CoPSe3 (R-3): adjusting pressure to reach a given lattice parameter a

At what pressure does the lattice parameter a of CoPSe3 (R-3) reach 6.242 Å, within 0.004 Å? We answer this with rev-vdW-DF2 calculations in VASP. The settings open to us are limited to 0, 2, 4 and 8 GPa.

Starting at 8 GPa, we obtain 6.170 Å. Because pressure usually shortens the lattice parameters, a result that is too low calls for a move towards 4 GPa. That run gives 6.211 Å. Right direction, not far enough: the run at 0 GPa yields 6.241 Å. This is close enough to 6.242 Å, and the search ends after three runs.